This page records a search among 12 crystals of three elements for a minimum direct gap of 0.856 eV (tolerance 0.100 eV). Each candidate was calculated individually with PBE as implemented in Quantum ESPRESSO 7.5.

For each candidate, the formation energy has already been calculated. These values are collected below.

```
candidate  structure  formation energy (eV/atom)
Sc2CdS4          I-4                     -1.3549
BaMg2P2        P-3m1                     -0.9598
Ga7As3P4         R3m                     -0.3842
K4NaCl5         R-3m                     -1.9552
HfWO5             Cc                     -2.6462
ZrTiO4        Pmc2_1                     -3.1590
Li3AuO3     P4_2/mnm                     -1.3947
WMoO6           Cmm2                     -2.0405
Ti2N2O            Cc                     -1.8328
SiGeO4          Ima2                     -2.1461
LuAlO3           R32                     -3.1935
YAlO3       P6_3/mmc                     -3.2302
```

Among crystals of three elements, a higher formation energy has in earlier results mostly gone together with a smaller minimum direct gap, and the search makes use of this.

The first candidate is LuAlO3, whose minimum direct gap comes out as 4.607 eV.

The value lies above the target. Ga7As3P4, whose formation energy is higher at -0.3842 eV/atom, is therefore calculated next and gives 0.807 eV.

Since the value is within the tolerance, this crystal is identified as the one sought, and no further candidates need to be examined.